Screening sheets that contain tellurium by ionisation energy

Aim: among 11 sheets that contain tellurium, find one with an ionisation energy of 5.30 eV, within 0.03 eV. Candidates are calculated one by one with r2SCAN in VASP. Crystal structures were relaxed with PBE+D3(BJ) before these calculations. The band gap of every candidate is already known from earlier calculations. The values are these.

```
candidate                        form  band gap (eV)
Bi2Te3                       3 layers           0.65
PtTe2         turned 180°, Te over Te           0.44
MnBi2Te4                     2 layers           0.77
BiSb3Te6                 single layer           1.03
CdMoTeO6                 single layer           3.55
Bi2Sb4Te6Se3             single layer           1.00
Sc2Te3                       3 layers           0.56
InTe                         2 layers           1.23
In2Te5                       2 layers           1.12
MnBiSbTe4                    2 layers           0.56
Bi2Te2Se         parallel, Te over Bi           0.88
```

For sheets that contain tellurium, earlier results link a larger band gap with a higher ionisation energy in most cases. That trend steers the choice of candidate.

MnBi2Te4 is calculated first and gives 4.71 eV. That is too low, so next comes a crystal with a larger band gap: InTe, at 1.23 eV. It gives 5.28 eV. This crystal is the one sought. The search is complete after two runs.